We want to find the share of B replaced by C at which the lattice parameter c of Fe2B (I4/mcm) reaches 4.21 Å, within 0.01 Å. To answer this, we run calculations with PET-OMat-S in UPET. Only the settings 0, 6.25, 12.5 and 25 % are open to us for calculations.

The first run, at 25 %, gives 4.28 Å. I start at one end of the range, and the result is too high. This leaves settings on one side only. With 6.25 %, the value becomes 4.23 Å. The direction is right but the step is too small. At 0 %, further along, the result is 4.21 Å. This lies within the tolerance of the target, so the search ends after three runs.